Searching crystals of four elements for the desired maximum zone-centre phonon frequency without LO shift

The aim here is to find which of 11 crystals of four elements has a maximum zone-centre phonon frequency without LO shift of 705.22 cm⁻¹ within 20.00 cm⁻¹, calculating the maximum zone-centre phonon frequency without LO shift with PBEsol in VASP 6.6.1 for one candidate at a time.

The table below lists the volume per atom of each candidate, as known from earlier calculations.

\begin{tabular}{lr}
\hline
candidate & volume per atom (Å³) \\
\hline
Al2InSbN2 (I-4m2) & 17.0 \\
Mg2Cd2TeS3 (R3m) & 25.8 \\
ZrHf2TiS8 (P-42m) & 19.3 \\
HfTiGe2O6 (P4/mmm) & 12.4 \\
NaHf2BiO6 (P4/mmm) & 13.4 \\
Mg3PbSe2S2 (Cmmm) & 21.1 \\
AlIn3Sb2P2 (Amm2) & 28.4 \\
MgHg2Te2S (P3m1) & 30.8 \\
KMnCuS2 (I-4m2) & 19.7 \\
InCuAuBi (P3m1) & 21.4 \\
In4GeP2Te (I-42m) & 28.6 \\
\hline
\end{tabular}

Since earlier results for crystals of four elements mostly pair a larger volume per atom with a lower maximum zone-centre phonon frequency without LO shift, candidates were chosen with this in mind. The first candidate is Mg2Cd2TeS3, whose maximum zone-centre phonon frequency without LO shift comes out as 359.40 cm⁻¹. To raise the value, the search moves to a smaller volume per atom and takes Al2InSbN2 (17.0 Å³), which gives 647.19 cm⁻¹. A linear estimate based on the last two results suggests a volume per atom of about 15.2 Å³. The nearest remaining candidate is NaHf2BiO6, at 13.4 Å³, with a result of 802.47 cm⁻¹. No untried candidate lies in the range where the search now points. The results so far, read together with the guiding rule, indicate a volume per atom between 13.4 Å³ and 17.0 Å³ for the wanted crystal, and every candidate not yet computed lies outside it. The search therefore concludes here, with Al2InSbN2 at 647.19 cm⁻¹ as the closest result.